The question here is which of 12 crystals of four elements has a Debye temperature of 525 K, within 10 K. We calculate the Debye temperature for one candidate at a time, using PBE in the unnamed code.

We start from results that are already available. Earlier calculations give the following values of volume per atom for the candidates.

```
candidate           volume per atom (Å³)
In4Si3GeO14 (R-3m)                 10.15
Ga5InAs3P3 (P31m)                  23.11
AlGaIn2O6 (Pm)                     11.60
LaAl2GaO6 (R3)                     10.73
Sc2AlBiO6 (R3)                     12.20
YSc3AlN5 (R3m)                     11.52
KSn2BiO6 (C2/m)                    18.61
CsRb3K2Br6 (Cmmm)                  36.73
LaYAl2O6 (P-3m1)                   12.88
Mg2Cd4TeS5 (P3m1)                  26.68
YGaIn2O6 (P-6m2)                   13.56
Na2LiBi3S6 (C2/m)                  23.61
```

In crystals of four elements, as earlier results show, the Debye temperature mostly decreases as the volume per atom becomes larger. This served as our guide in the search. First we calculate CsRb3K2Br6 and obtain 131 K. Too low, so we move to a smaller volume per atom. The candidate KSn2BiO6 has 18.61 Å³ and gives 309 K. Since the value is too low, the next choice is In4Si3GeO14, with a smaller volume per atom of 10.15 Å³. Its result is 571 K. A straight-line estimate through the latest two results gives a volume per atom of about 11.64 Å³. Of the candidates not yet calculated, AlGaIn2O6 lies nearest, at 11.60 Å³, and yields 528 K. That matches the target of 525 K, and the search stops after four runs.